Which of 14 crystals that contain silicon reaches an effective hole mass of 1.59 mₑ, within 0.10 mₑ? Candidates are calculated one after another with PBEsol in VASP. For each candidate, the band gap is available from earlier calculations. The values are as follows.

| candidate | band gap (eV) |
|---|---|
| Na2MgSiO4 (C222_1) | 3.66 |
| HfSiGe2N4O2 (P1) | 3.06 |
| BaNa2SiTe4 (I-42m) | 0.96 |
| SnSiO4 (Pnc2) | 2.39 |
| HfSi2Ge4SnO16 (Cm) | 2.08 |
| BaSi2O5 (C2/m) | 3.55 |
| Zn2SiGeAs4 (Pc) | 0.56 |
| ZrHf2SiO8 (Cmmm) | 2.61 |
| SiCN2 (Pmn2_1) | 1.36 |
| Si3GeO8 (Pmmm) | 3.89 |
| Zn4SiGe2SnN8 (P1) | 1.66 |
| Sc3Si2N3O4 (I-4m2) | 1.42 |
| ZnSiSbAs (I2_12_12_1) | 0.29 |
| SiGe3Sn2N8 (Cm) | 1.14 |

Earlier results for crystals that contain silicon mostly pair a larger band gap with a larger effective hole mass. The next candidate is chosen on that basis.

Zn4SiGe2SnN8 is calculated first and gives 0.54 mₑ. To raise the value, ZrHf2SiO8 (band gap 2.61 eV, so larger) is tried: 2.23 mₑ. From a straight line through the last two points, the target lies at a band gap of roughly 2.25 eV. SnSiO4, with 2.39 eV, comes closest and gives 1.91 mₑ. A straight-line estimate gives a band gap of about 2.17 eV. Of the remaining candidates, HfSi2Ge4SnO16 at 2.08 eV is nearest. Result: 1.44 mₑ. The search rule, applied to the data collected, narrows the required band gap to between 2.08 eV and 2.39 eV. None of the candidates still untested lies inside these limits. HfSi2Ge4SnO16 came closest, with 1.44 mₑ. The search is therefore stopped without a crystal that meets the target of 1.59 mₑ.